To find the biaxial strain in the (010) plane at which Ni2PdPtSi4 (Pm) has a mean nearest-neighbour distance of 2.3138 Å (within 0.0010 Å), calculations were run with LDA using GPAW 26.7.0. Within this data set, results can only be looked up at -2, -1, 0, +1 and +2 %.

The first setting tried is 0 %, and the result is 2.3088 Å.
Because stretching a crystal usually moves its atoms apart, a value that is too low tells us which side to search next. The next setting is +2 %, with a result of 2.3204 Å.
A linear estimate from the last two runs gives about +0.9 %. The next run is therefore at +1 %, the nearest available setting, and the result is 2.3144 Å.
This meets the target of 2.3138 Å within the tolerance. The search took three runs in total.